**Setting the volume per atom of CrS2 (CdI2 type) by adjusting the biaxial strain in the (0001) plane**

The aim is to find the biaxial strain in the (0001) plane giving CrS2 (CdI2 type) a volume per atom of 16.90 Å³, accurate to 0.02 Å³. Each run is a rev-vdW-DF2 calculation in VASP. The runs are restricted to -0.8, 0, +0.8 and +1.6 %. No other settings can be used.

We start at 0 %, which gives 16.75 Å³. The value so far is too low. Since stretching a crystal usually gives it more volume, the next run moves to +1.6 %, which gives 17.07 Å³.

A linear estimate from the last two runs gives about +0.75 %. The nearest setting we can use is +0.8 %, and it yields 16.90 Å³. The result lies within the tolerance, which ends the search after three runs.